For W (bcc), the shear strain between [110] and [001] is varied until the calculated mean nearest-neighbour distance equals 2.70 Å within 0.01 Å. All runs use MS-PBEl in VASP 6.6.1. Calculations are available only at the settings 0, +2.25, +4.5 and +6.75 %.

The first run, at +6.75 %, gives 2.65 Å.
The result of the first run, made at an end of the range, is too low. Only settings on one side are left, and +4.5 % comes next, giving 2.68 Å.
From the last two runs, a linear estimate puts the target at roughly +3.0 %. At +2.25 %, the nearest setting available, the result is 2.71 Å.
This meets the target of 2.70 Å within the tolerance, and the search concludes after three runs.

The complete sequence of runs is shown in the table that follows, from first to last.

```
strain (%)  mean nearest-neighbour distance (Å)
6.75                                       2.65
4.5                                        2.68
2.25                                       2.71
```